This search looked for a maximum atomic spin moment of 3.18 μB, within 0.05 μB, among 11 films with (0001) faces that contain tin. The maximum atomic spin moment was computed candidate by candidate with PBEsol in VASP. Each candidate's density of states near the Fermi level, as obtained in earlier calculations, is given in the following table.

| candidate | crystal structure | film | DOS within 0.2 eV of the Fermi level (states/eV per atom) |
|---|---|---|---|
| Ti6SnPb(0001) | – | 10 Å, Sn at the surface | 1.268 |
| CrMo2Sn6(0001) | – | 7 Å, Mo at the surface | 0.848 |
| CrSn2(0001) | – | 10 Å, Cr at the surface | 0.806 |
| Mn3Sn(0001) | P6_3/mmc | 8.5 Å | 1.127 |
| Ti3Mn3Sn2(0001) | – | 8 Å, Ti at the surface | 0.946 |
| Fe3Sn(0001) | P6_3/mmc | 4.3 Å | 1.128 |
| GaFe6Sn(0001) | – | 8 Å, Ga at the surface | 0.833 |
| Mn3Ni3Sn2(0001) | – | 8 Å, Ni at the surface | 0.808 |
| Fe6SiSn(0001) | – | 8 Å, Si at the surface | 0.769 |
| CrWSn4(0001) | – | 10 Å, W at the surface | 0.705 |
| Mn3Fe3Sn2(0001) | – | 8 Å, Fe at the surface | 0.958 |

Earlier data on films with (0001) faces that contain tin linked a higher density of states near the Fermi level with a smaller maximum atomic spin moment in most cases. This relation, limited to films with (0001) faces that contain tin, directed the search.

For CrSn2(0001), the first candidate, the result was 3.36 μB.

Since the value exceeded the target, CrMo2Sn6(0001) was chosen for its higher density of states near the Fermi level of 0.848 states/eV per atom. Its result was 3.19 μB.

This was the crystal sought, and the search for 3.18 μB ended after two runs.